# Tuning the band gap of GaInCu2O4 (P-3m1) by biaxial strain in the (0001) plane

Objective: find the biaxial strain in the (0001) plane at which the band gap of GaInCu2O4 (P-3m1) reaches 2.409 eV within 0.010 eV. Each run is a PBE0 calculation in VASP 6.6.1. Atomic positions and cell parameters were taken from a preceding PBE relaxation. Runs are available only at the following settings: -2.4, -1.2, 0, +1.2 and +2.4 %.

Run 1, at -2.4 %: 2.495 eV. First run: boundary setting, value too high. Consequently only one direction is open. The next run, with 0 %, returns 2.433 eV.

Assuming a linear dependence between the last two runs gives +0.9 %. The closest setting available, +1.2 %, yields 2.382 eV. No available setting meets the tolerance. The target of 2.409 eV falls between the results for 0 % and +1.2 %, which are adjacent settings. Closest result: 2.433 eV, with 0 %. A straight line between the two results gives the target at approximately +0.6 %.

The table records each run in the sequence in which it was performed.

```
strain (%)  band gap (eV)
-2.4                2.495
0                   2.433
1.2                 2.382
```